This search looks for the thickness of a film with (100) faces at which In2Se3 (Imm2) has an electron affinity of 4.353 eV, within 0.020 eV. Each run uses PBE in Quantum ESPRESSO. Runs are available only at 4.2, 6.2, 8.3 and 10.4 Å.

The first setting is 10.4 Å. It gives 4.529 eV.

The starting setting was the most extreme one available. Its value exceeded the target. Settings on the far side do not exist, so the search moved the other way. With 6.2 Å, the value is 4.340 eV. The search finished after two runs. The last result is within the tolerance.